**Selection by estimated Vickers hardness within a set of crystals of space group R3m that contain carbon**

To determine which of 9 crystals of space group R3m that contain carbon has an estimated Vickers hardness of 22.1 GPa (tolerance 0.6 GPa), successive PET-MAD-S 1.6 calculations were performed in UPET, one candidate at a time.

The formation energy of each candidate, as obtained in earlier calculations, appears in the table below.

| candidate | formation energy (eV/atom) |
|---|---|
| Si5Ge5Sn2C2 | 0.345 |
| GeSn2C | 0.629 |
| Si3Ge3Sn2C2 | 0.463 |
| Si4GeC5 | -0.198 |
| Ge9C | 0.271 |
| Si7C3 | 0.188 |
| Si6SnC | 0.272 |
| Si7Ge3C4 | 0.276 |
| Si4SnC5 | -0.006 |

Earlier data for crystals of space group R3m that contain carbon suggest that the formation energy and the estimated Vickers hardness vary in opposite directions: where the formation energy is higher, the estimated Vickers hardness is mostly lower. The choice of candidates followed this pattern.

1. Si7C3 was calculated first, with an estimated Vickers hardness of 12.3 GPa.
2. With the result below the target, the search moved to Si4GeC5, whose formation energy is lower at -0.198 eV/atom, and obtained 25.9 GPa.
3. Linear estimation from the two most recent results points to a formation energy of about -0.090 eV/atom. Among the remaining crystals, Si4SnC5, with -0.006 eV/atom, is closest and gave 22.4 GPa.

As the value lies within the tolerance, this is the crystal sought, found after three runs.